# Setting the density of TiNbCN (Cm) by adjusting the biaxial strain in the (001) plane

At what biaxial strain in the (001) plane does TiNbCN (Cm) reach a density of 6.77 g/cm³, to within 0.01 g/cm³? Calculations with r2SCAN in VASP answer this. The set of possible runs is fixed: -1.5, -0.75, 0, +0.75 and +1.5 %.

The first run, at 0 %, gives 6.63 g/cm³. As stretching a crystal usually lowers its density, and the result so far is too low, -1.5 % is tried next. It yields 6.77 g/cm³. That is within the tolerance, and the search is complete.